For AsTe (rock salt), the volume per atom depends on the biaxial strain in the (111) plane. The aim is to find the setting that gives 24.69 Å³ within a tolerance of 0.01 Å³, and LDA calculations in CP2K are used for this. Calculations can be carried out at the following settings only: -1, -0.5, 0, +0.5 and +1 %.

At 0 %, the calculation yields 24.84 Å³. It is known that stretching a crystal usually gives it more volume. With the current value too high, the setting is therefore moved to -0.5 %, and 24.78 Å³ is obtained. From a linear estimate based on the last two results, the target should be reached near -1.25 %. The run is therefore made at -1 %, the closest setting available, and 24.69 Å³ is obtained. The result agrees with the target within the tolerance, so the search is stopped after three runs.